We look among 12 point defects in crystals that contain indium for one whose substitution energy is −0.665 eV, to within 0.090 eV. Each candidate is calculated separately with r2SCAN in VASP 6.6.1. From earlier calculations, the distance to the site's neighbours of each candidate is already known:

| candidate | crystal structure | defect | mean distance to neighbours (Å) |
|---|---|---|---|
| Al2InP3 | P3m1 | Zn-doped, cell of 24 atoms | 2.3829 |
| Ga2InAu2 | P6_3/mmc | Al-doped, cell of 30 atoms | 2.7012 |
| InAlN2 | P3m1 | Mg-doped, cell of 36 atoms | 2.1209 |
| InCuO2 | R-3m | Zn-doped, cell of 28 atoms | 2.1406 |
| GaIn4SbP4 | R3m | Se-doped, cell of 30 atoms | 2.7002 |
| InP | zinc blende | Ir-doped, cell of 32 atoms | 2.2891 |
| Al2In3As5 | Cm | P-doped, cell of 30 atoms | 2.5147 |
| AlIn3PN3 | P3m1 | Sn-doped, cell of 32 atoms | 2.1095 |
| AlIn2As3 | I-4m2 | Si-doped, cell of 30 atoms | 2.5120 |
| Mg2InAgTe4 | I-42m | Si-doped, cell of 32 atoms | 2.6843 |
| Na3In2Ag | Fd-3m | Au-doped, cell of 24 atoms | 2.9204 |
| InAuSb2 | P3m1 | Hg-doped, cell of 36 atoms | 2.8721 |

Earlier results on point defects in crystals that contain indium link the two properties. Where the distance to the site's neighbours is larger, the substitution energy is mostly lower, and this guides which candidate to try.

Starting with Mg-doped InAlN2, we get a substitution energy of 2.355 eV.

The result is above the target, so we move to a larger distance to the site's neighbours. Au-doped Na3In2Ag has 2.9204 Å and gives −0.659 eV.

This crystal meets the condition, and the search ends here.